Screening crystals of three elements for a given minimum direct gap

The goal is a crystal with a minimum direct gap of 1.05 eV. A deviation of up to 0.08 eV is accepted. There are 16 crystals of three elements to choose from. We calculate them one by one with vdW-DF-cx in SIESTA. These calculations start from structures relaxed beforehand with rev-vdW-DF2.

The table below gives the known mean atomic mass of each candidate.

| candidate | structure | mean atomic mass (u) |
|---|---|---|
| AlTlBr4 | C2/m | 91.8 |
| GeSnS2 | Pma2 | 63.9 |
| Ge2TeSe | P2_1/m | 88.0 |
| Y2Ge2Te5 | P-3m1 | 106.8 |
| Ge2Sb2Te5 | P-3m1 | 114.1 |
| ScB3N4 | Pm | 16.7 |
| Ge2SeS | Pmc2_1 | 64.1 |
| GaInTe2 | P3m1 | 109.9 |
| Sn2SeS3 | P3m1 | 68.8 |
| GeSnSe2 | P2_1/m | 87.3 |
| Ge2TeSe | Pmc2_1 | 88.0 |
| Sc2Ge2Se5 | P-3m1 | 70.0 |
| GeSnSe2 | Pma2 | 87.3 |
| Sn2SeS | P2_1/m | 87.1 |
| B8PN7 | Fmm2 | 13.5 |
| ScBN2 | P3m1 | 20.9 |

Earlier work on crystals of three elements shows a trend. A higher mean atomic mass mostly comes with a smaller minimum direct gap. The next candidate is chosen with this in mind.

1. For Sn2SeS, the first candidate, the minimum direct gap is 0.85 eV.
2. This lies below the target. We therefore try Sc2Ge2Se5, whose mean atomic mass is lower, at 70.0 u. Its result is 0.89 eV.
3. Since the result is too low, Ge2SeS comes next. Its mean atomic mass of 64.1 u is lower. The calculation gives 1.06 eV.

This is the crystal that was sought.